# Which of the crystals of 5 elements has the wanted band gap

Which of 8 crystals of 5 elements has a band gap of 1.169 eV, within 0.100 eV? The band gap is calculated for one candidate at a time with PBE in VASP 6.6.1.

The candidates and their mean nearest-neighbour distances, as found in earlier calculations, are these:

```
candidate,mean nearest-neighbour distance (Å)
ScZn2Al2InO8 (Pm),1.96
Zr2PdPtSiGe (Pmm2),2.65
NaLiH4Cl2O2 (Cmcm),1.47
Al3GaInAs3P2 (Cm),2.43
Zn3HgTeSe2S (Pm),2.50
Ca4Cd4AsP3Cl4 (P-6m2),2.68
Sc3Ge2SbTe4Se4 (C222),2.82
Hf4Si2GeSnO16 (P-4m2),1.81
```

The choice of candidate follows a pattern seen earlier for crystals of 5 elements. Where the mean nearest-neighbour distance is larger, the band gap is mostly smaller. We begin with ScZn2Al2InO8. Its band gap comes out as 2.343 eV. The result is above the target. We turn to Al3GaInAs3P2, whose mean nearest-neighbour distance is larger at 2.43 Å, and obtain 1.331 eV. Based on a straight line through the last two values, the target lies at a mean nearest-neighbour distance of approximately 2.51 Å. The closest candidate not yet calculated is Zn3HgTeSe2S, at 2.50 Å, and its result is 0.000 eV. No crystal meeting the condition was found in three runs. Taken together with the guiding rule, the results narrow the wanted mean nearest-neighbour distance to the interval between 2.43 Å and 2.50 Å. The untried candidates all lie outside it, so the search ends. The closest value obtained was 1.331 eV, for Al3GaInAs3P2.